Our task is to find, among 11 crystals of space group C2/c, a crystal with a band gap of 2.69 eV, within 0.20 eV. Each candidate is calculated in turn with PBE, using CP2K.

From earlier calculations we already know the mean nearest-neighbour distance of each candidate, as listed in the following table.

| candidate | mean nearest-neighbour distance (Å) |
|---|---|
| MgSiO3 | 1.713 |
| GaCuSi2O6 | 1.677 |
| BiSbO4 | 2.067 |
| TiSiGe | 2.591 |
| BiVO4 | 1.910 |
| AlCuSi2O6 | 1.666 |
| ScCuSi2O6 | 1.686 |
| AuSbS2 | 2.399 |
| K2CO3 | 1.795 |
| HfTaWC3 | 2.206 |
| InCuSi2O6 | 1.699 |

Within crystals of space group C2/c, earlier results show that a smaller band gap is mostly found together with a larger mean nearest-neighbour distance, and we let this guide the choice. For the first candidate, GaCuSi2O6, the band gap comes to 1.88 eV. Since the value is too low, the search turns to a smaller mean nearest-neighbour distance, choosing AlCuSi2O6 (1.666 Å). It gives 2.55 eV. This crystal thus meets the target of 2.69 eV within the tolerance, and the search is complete after two runs.